# Finding the pressure that gives KLiNb2O6 (R32) a chosen mean nearest-neighbour distance

Using PBEsol in VASP 6.6.1, we look for the pressure at which KLiNb2O6 (R32) has a mean nearest-neighbour distance of 2.036 Å, give or take 0.003 Å. Only the settings 0, 3, 6 and 12 GPa can be used for runs.

A first run at 0 GPa yields 2.068 Å. The current value is too high. Since pressure usually brings the atoms closer together, the next setting has to lie on the side that corrects this, which is 3 GPa. It gives 2.051 Å. The linear estimate from the last two runs is about 5.6 GPa, so the next run is at 6 GPa, the nearest available setting. It gives 2.036 Å. The result is within the tolerance, which ends the search.